MgCuSn (half-Heusler): the share of Cu replaced by Au that gives a chosen mean nearest-neighbour distance

At which share of Cu replaced by Au does the mean nearest-neighbour distance of MgCuSn (half-Heusler) reach 2.7030 Å, within 0.0050 Å? Calculations with PET-MAD-S 1.6 in UPET answer this. Calculations can be done at 0, 25, 50, 75 and 100 % and at no other setting.

Starting at 100 %, the result is 2.7898 Å. A value that is too high at the outermost setting leaves a single direction open. The search therefore continues with 50 % and obtains 2.7004 Å. With this value the target of 2.7030 Å is met, and no further run is needed. An interpolation between runs puts the exact value of 2.7030 Å at about 51.5 %.